Task: among 16 crystals that contain titanium, find one with a maximum zone-centre phonon frequency without LO shift of 736.77 cm⁻¹ ± 30.00 cm⁻¹. Each candidate is calculated separately with MACE-MPA-0 in MACE 0.3.16. The candidates and their mean nearest-neighbour distances, as obtained in earlier calculations:

```
candidate   structure  mean nearest-neighbour distance (Å)
Zr2HfTiS8       I-42m                                 2.47
HfTiPb2O6        Pmm2                                 2.06
HfTiN2O            Cm                                 2.04
Ti2ZnCuO6          R3                                 1.91
Hf2Ti2AlN5       Imm2                                 2.13
Ti7V            P-6m2                                 2.81
NaLiTi4O8       F-43m                                 2.03
TiNi4SnO8       F-43m                                 1.96
ScTi2AlO6      P4/mmm                                 2.01
TiPtRu2Si4         Pm                                 2.43
Ti2BrN           Pmm2                                 2.30
TiNi2Au       Heusler                                 2.61
Ti6SiGe2        P-62m                                 2.59
TiNi3Ru3Mo       P4mm                                 2.59
KLaTi2O6        Fm-3m                                 2.12
Ti3AlNi4        Im-3m                                 2.58
```

Guide for the choice: in earlier results for crystals that contain titanium, the maximum zone-centre phonon frequency without LO shift was mostly lower where the mean nearest-neighbour distance was larger. Starting with Ti3AlNi4, the maximum zone-centre phonon frequency without LO shift comes out at 289.33 cm⁻¹. Since that is too low, HfTiN2O, with a smaller mean nearest-neighbour distance of 2.04 Å, is next. Result: 723.13 cm⁻¹. This is the crystal that was looked for. Total: two runs.